For Rb2SnCl6 (Fm-3m), we look for the pressure at which the lattice parameter a comes to 9.8510 Å, allowing a deviation of 0.0200 Å. Each run uses SCAN in VASP. Calculations are available only at the following settings: 0, 0.5, 1, 1.5 and 2 GPa.

At 2 GPa, the first result is 9.8000 Å. Recall that pressure usually shortens the lattice parameters. The value so far being too low, the next run takes 1.5 GPa, and the result is 9.8626 Å. That value lies close enough to the target of 9.8510 Å, and the search stops after two runs. By interpolation, the setting for exactly 9.8510 Å is about 1.593 GPa.